I search 13 crystals that contain nitrogen for a longitudinal speed of sound of 7.03 km/s, allowing 0.10 km/s. One candidate at a time, I compute the longitudinal speed of sound with PET-OMAD-S in UPET. For every candidate the mean atomic mass is known beforehand:

| candidate | structure | mean atomic mass (u) |
|---|---|---|
| Hf5CN4 | R-3m | 96.05 |
| Sc2AlIn3N6 | C2/m | 45.45 |
| TaVN | P4/nmm | 81.97 |
| Sc3InN4 | Cmmm | 38.21 |
| Zr2HfN3 | P-6m2 | 67.16 |
| Ga4AsPN2 | P-42m | 51.60 |
| Sc4Al3GaN8 | Pm | 27.66 |
| CdSiN2 | P3m1 | 42.13 |
| Y2ScInN4 | R3m | 49.20 |
| Al4SbP2N | P-4m2 | 38.21 |
| Al4PN3 | P-43m | 22.62 |
| NaTaN2 | R-3m | 57.99 |
| LiCdN | half-Heusler | 44.45 |

Earlier results for crystals that contain nitrogen show that those with a higher mean atomic mass mostly have a lower longitudinal speed of sound. I use this to choose the next candidate.

I begin with Sc3InN4 and get a longitudinal speed of sound of 8.15 km/s. The result is above the target. Next I try NaTaN2, whose mean atomic mass is higher (57.99 u), and obtain 5.65 km/s. I draw a straight line through the last two results. It meets the target at a mean atomic mass near 47.07 u, so I take Sc2AlIn3N6, with 45.45 u, and get 7.08 km/s. This crystal is the answer, and I need no further candidates.